## Setting the volume per atom of La2Au2SnAs (P-6m2) by varying the biaxial strain in the (0001) plane

Our question concerns La2Au2SnAs (P-6m2): which biaxial strain in the (0001) plane yields a volume per atom of 25.30 Å³ within 0.02 Å³? We proceed by running PBE calculations in VASP 6.6.1. Since calculations could be done at -3, -2, -1 and 0 % only, the question must be answered among these values.

The first run, at -2 %, gives 25.39 Å³.

Because stretching a crystal usually gives it more volume and the current value is too high, the search moves to -3 %. The result there is 25.30 Å³. This lies within the tolerance, so 25.30 Å³ counts as reached after two runs in total.